### AlCuAgPt (Pmmm): adjusting strain along [010] under uniaxial stress to reach a set transverse strain

This search aimed to find the strain along [010] under uniaxial stress that brings the transverse strain of AlCuAgPt (Pmmm) to -0.4 %, within 0.1 %. All runs used PBEsol in GPAW 26.7.0. Only the settings -1.6, -0.8, +0.8 and +1.6 % were available for the runs.

Starting at -1.6 %, we obtained 0.8 %.

Because a crystal that is stretched in one direction usually shrinks across it and the last result was too high, the next setting followed directly: +0.8 %. Its run gave -0.4 %.

The value was within the tolerance, so we stopped after two runs.